Finding the crystal among crystals that contain aluminium with the wanted mean nearest-neighbour distance

Which of these 15 crystals that contain aluminium has a mean nearest-neighbour distance of 2.9794 Å, within 0.0300 Å? We calculate the mean nearest-neighbour distance one candidate at a time with r2SCAN+D3(BJ)-ATM in the unnamed code.

The table gives the known mean atomic mass of each candidate.

```
candidate     structure  mean atomic mass (u)
Al2PN               R3m                 24.74
GaAlAs2           P-4m2                 61.64
AlAs           wurtzite                 50.95
Ba2TaAlO6         Fm-3m                 57.86
AlGaCu2O4         P-3m1                 35.97
LaLuAl2O6           R32                 46.38
AlGaIn2Sb3As         Cm                 95.82
Al2GaP3            P3m1                 36.10
BaTiAl2O6           R32                 33.52
AlP            wurtzite                 28.98
HfAl            WC type                102.74
LiAlTe2            Amm2                 72.28
Al3InO6             R-3                 29.18
AlGaCu2O4          R-3m                 35.97
AlIn5Sb4As2          Cm                103.16
```

Among crystals that contain aluminium, a higher mean atomic mass has mostly gone with a larger mean nearest-neighbour distance in earlier results, so that is our guide here. First up is Al2GaP3, with a mean nearest-neighbour distance of 2.3596 Å. To bring the value up to the target, we chose a crystal with a higher mean atomic mass, namely LiAlTe2 at 72.28 u. The result is 2.7035 Å. Going by a linear estimate from the last two results, the target lies at a mean atomic mass of about 101.31 u. The best match left is HfAl at 102.74 u, giving 2.9798 Å. So this is the crystal we were looking for, and the search ends after three runs.